At which biaxial strain in the (0001) plane does the in-plane stress of ZnCdHg2Te2S2 (P3m1) reach -0.9 GPa, within 0.2 GPa? Runs with LDA in VASP 6.6.1 answer this. Only the settings -2, -1, +1 and +2 % are available for calculation, and no values in between can be run.

First, +1 %: the run gives 0.9 GPa. It is known that more stretching needs more tensile stress. Because the current value is too high, the next run used -2 % and obtained -2.0 GPa. Drawing a straight line through the last two results puts the target near -0.9 %. The run at -1 %, the nearest setting, gives -1.0 GPa. This is within the tolerance. The search is complete after three runs.